At which strain along [001] under uniaxial stress does the mean nearest-neighbour distance of Sr2MnCoO5 (P4/mmm) come to 2.0566 Å, within 0.0008 Å? This is determined with PBE in VASP. Calculations are available for -1.2, 0, +1.2 and +2.4 % only.

At 0 %, the first run yields 2.0624 Å. It is known that stretching a crystal usually moves its atoms apart. As the current value is too high, −1.2 % is run next and gives 2.0564 Å. The target of 2.0566 Å is met within the tolerance, and the search is stopped. Interpolation between the runs places exactly 2.0566 Å at about −1.16 %.